This search targets a work function of 3.747 eV, within 0.040 eV, among 11 films that contain phosphorus. Each candidate is calculated separately with PBE in Quantum ESPRESSO 7.5. For each candidate, the mean nearest-neighbour distance is known from earlier calculations and is listed below.

```
candidate,crystal structure,film,mean nearest-neighbour distance (Å)
Ti2PN(11-20),R-3m,6.4 Å,2.15
Sc4In2PN5(10-10),–,"11 Å, P at the surface",2.23
NaLiGaPTe(110),–,"10 Å, Na at the surface",2.56
Ni2Ir4P3(111),–,"10 Å, Ni at the surface",2.37
HfP(001),rock salt,13.1 Å,2.56
AlIn4P5(100),I-4,4.6 Å,2.46
LiGaAgPTe(110),–,"10 Å, Ag at the surface",2.56
YPb2BiP2S2(110),–,"12 Å, Bi at the surface",2.79
NbP(110),I4_1md,3.5 Å,2.47
B3PN2(010),Cm,4.0 Å,1.47
YScPb2P2S2(110),–,"12 Å, Sc at the surface",2.74
```

For films that contain phosphorus, a smaller work function has mostly been found together with a larger mean nearest-neighbour distance, and the selection relies on this.

First, B3PN2(010) is calculated, yielding 5.995 eV. The result exceeds the target. We turn to AlIn4P5(100), whose mean nearest-neighbour distance is larger at 2.46 Å, and obtain 4.332 eV. Too high: the next candidate needs a larger mean nearest-neighbour distance. YPb2BiP2S2(110), at 2.79 Å, yields 3.659 eV. A linear estimate from the last two results places the target near a mean nearest-neighbour distance of 2.75 Å. The closest remaining candidate, YScPb2P2S2(110) at 2.74 Å, yields 3.723 eV. The search concludes with this crystal, which matches the target.